Finding the biaxial strain in the (001) plane at which Ti8CN3 (C222) has the desired volume per atom

At what biaxial strain in the (001) plane does the volume per atom of Ti8CN3 (C222) reach 12.82 Å³, within 0.02 Å³? This is determined by calculations with PBEsol in VASP. Runs can be carried out at the following settings only: 0, +1, +2 and +3 %.

The initial run at 0 % gives a value of 12.52 Å³.

As stretching a crystal usually gives it more volume, and the present result is too low, the setting +1 % lies on the appropriate side. Its run gives 12.67 Å³.

A straight line through the last two runs reaches the target at about +2.0 %. The nearest setting available is +2 %, which gives 12.82 Å³.

The result lies within the tolerance of the target value, so the search is complete after three runs.